Which pressure gives ZnSiB2C (Pmn2_1) a lattice parameter a of 2.857 Å, allowing 0.002 Å? The answer comes from calculations with LDA, run in SIESTA. Runs can only be done at 0, 3, 4.5 and 6 GPa. Nothing in between is available.

At 0 GPa, the first calculation yields 2.878 Å. We know that pressure usually shortens the lattice parameters. With the value so far too high, the next setting to try is 3 GPa. It gives 2.856 Å. This meets the tolerance, which ends the search after two runs. Linear interpolation between the runs places an exact 2.857 Å near 2.86 GPa.